## Finding the share of In replaced by Ga at which In2O3 (R-3c) reached a chosen density

For In2O3 (R-3c), we looked for the share of In replaced by Ga at which the density was 7.062 g/cm³, give or take 0.040 g/cm³. We ran SevenNet-l3i5+D3(BJ) in SevenNet at one setting after another. We could only run calculations at 0, 25, 50, 75 and 100 %, so we limited the search to these settings.

As a starting point we chose 50 %. The result was 6.843 g/cm³. The result was too low. With only one point we could not know which way to go, so a second run at 75 % followed. It gave 6.565 g/cm³. A linear estimate from the last two runs put the target near 30 %. We used 25 %, the closest setting we could take, and obtained 6.953 g/cm³. Using a linear estimate from the last two runs, we expected the target at about 11 %. The run at 0 %, the nearest available setting, gave 7.071 g/cm³. This met the target of 7.062 g/cm³ within the tolerance, so we stopped.